Finding the biaxial strain in the (001) plane that gives Hf2TiSiO8 (Cmm2) a chosen band gap

The band gap of Hf2TiSiO8 (Cmm2) is to be brought to 2.22 eV, within 0.01 eV, by choosing the biaxial strain in the (001) plane. PBEsol calculations in Quantum ESPRESSO are used. Calculations are available only at -3, -2, -1 and 0 %.

The first run is made at 0 %. The result is 2.15 eV. A result that is too low at an extreme setting leaves settings on one side only. The search therefore continued with -1 %. This run gave 2.18 eV.

The last two runs define a straight line. It meets the target at about -2.3 %. The next run is at -2 %, the nearest setting. The result is 2.22 eV. This is within the tolerance, and the search ended.

All runs are given in the following table. They appear in the order in which they were made.

| strain (%) | band gap (eV) |
|---|---|
| 0 | 2.15 |
| -1 | 2.18 |
| -2 | 2.22 |